For ScInO3 (R3c), the pressure was sought at which the maximum zone-centre phonon frequency without LO shift equalled 637.1 cm⁻¹ to within 3.0 cm⁻¹. The maximum zone-centre phonon frequency without LO shift was calculated with PBEsol using VASP. Only the settings 0, 3, 6, 9 and 12 GPa were accessible to the calculations.

Starting at 0 GPa, the calculation gave a value of 624.1 cm⁻¹. Since the first run already lay at an end of the range and fell below the target, the remaining choices lay on a single side. The search moved to 3 GPa, where the result was 639.1 cm⁻¹.

As this was within the tolerance, the search stopped at that point. From interpolation between the results, the value of 637.1 cm⁻¹ itself would be obtained at roughly 2.60 GPa.